**Finding the biaxial strain in the (0001) plane that gives Zn5Se4S (R3m) the wanted density**

The goal is a density of 5.078 g/cm³ for Zn5Se4S (R3m), with a tolerance of 0.004 g/cm³, and the setting we vary is the biaxial strain in the (0001) plane. Each run is a Stillinger-Weber calculation in LAMMPS 22 Jul 2025. Runs exist for -0.5, 0, +0.5 and +1 %. Those are the only settings we can pick from.

We start at 0 % and get 5.046 g/cm³. The value so far is too low. We know that stretching a crystal usually lowers its density, so the next setting should lie on the side that corrects this. That points to −0.5 %, which gives 5.076 g/cm³. This result is within the tolerance, which ends the search.